Search for the strain along [0001] under uniaxial stress at which GaAlP2 (P3m1) reaches a given density

The search looks for the strain along [0001] under uniaxial stress that brings the density of GaAlP2 (P3m1) to 3.250 g/cm³ within 0.005 g/cm³, using LDA calculations in VASP. Calculations can be run at -1.5, 0, +1.5 and +3 % and at no other settings.

At 0 %, the first calculation gives 3.309 g/cm³.

So far the value is too high. Given that stretching a crystal usually lowers its density, +3 % is run next and produces 3.247 g/cm³.

That is close enough to 3.250 g/cm³, and no further runs are made.